**Reaching a set mean nearest-neighbour distance in Hf2Ti3O10 (R-3m) by changing the pressure**

The question is at which pressure the mean nearest-neighbour distance of Hf2Ti3O10 (R-3m) reaches 2.08 Å, within 0.01 Å. We answer it with PBE calculations in Quantum ESPRESSO 7.5. Any run has to use one of 0, 5, 10 and 15 GPa. Settings in between are not available.

Run one, at 15 GPa: 2.04 Å. We are too low at the moment. We know that pressure usually brings the atoms closer together. That points to 5 GPa, which gives 2.06 Å. Good direction, not there yet. Going further to 0 GPa gives 2.08 Å. That lands within the tolerance around the target 2.08 Å, and we stop.

The following table puts the runs described above side by side, in the sequence they were made.

| pressure (GPa) | mean nearest-neighbour distance (Å) |
|---|---|
| 15 | 2.04 |
| 5 | 2.06 |
| 0 | 2.08 |